For Si3Ge5 (Cm), we look for the biaxial strain in the (001) plane at which the mean nearest-neighbour distance equals 2.428 Å within a tolerance of 0.001 Å. The answer is found by running PET-OMat-S calculations in UPET 0.3.1 at several settings. Because runs are possible only at 0, +0.5, +1 and +1.5 %, any setting outside this list lies beyond what the data set can address.

At 0 %, the starting point, the calculation yields 2.423 Å. The value so far was too low, and since stretching a crystal usually moves its atoms apart, the search moved to +1 %, which gave 2.433 Å. A linear estimate from the last two runs places the target near +0.50 %, so the next run is made at the nearest available setting, +0.5 %. It yields 2.428 Å. That result lies close enough to the target of 2.428 Å, and no further runs were needed.